### A search among crystals that contain iron for a given density

We want to find, among 11 crystals that contain iron, one whose density is 10.4 g/cm³ to within 0.2 g/cm³. Each candidate is calculated in turn with PBE in the unnamed plane-wave code. We already have the mean atomic mass for all candidates, and it is listed here.

```
candidate              mean atomic mass (u)
TaFe2 (P6_3/mmc)                         98
Fe3Ni2 (C2/m)                            57
Fe4Ni (C2/m)                             56
MnFe2Co2NiPdPt (R3m)                     81
NbFeSb (half-Heusler)                    90
MnFe4Co2Pt (P4/mmm)                      74
Fe3Co2Ni (Cmmm)                          57
GaTlFe2Co4 (R-3m)                        78
FePdPt (Cm)                             119
FeRu (CsCl type)                         78
Fe5Co2 (Fmmm)                            57
```

Since earlier results for crystals that contain iron show that those with a higher mean atomic mass mostly have a higher density, we let the mean atomic mass guide which candidate comes next.

The first candidate is FePdPt, and its density comes out as 13.6 g/cm³. That is too high, so a crystal with a lower mean atomic mass is next: MnFe2Co2NiPdPt, whose mean atomic mass is 81 u. It gives 10.3 g/cm³. With this result the search is complete, as this crystal is the one we set out to find.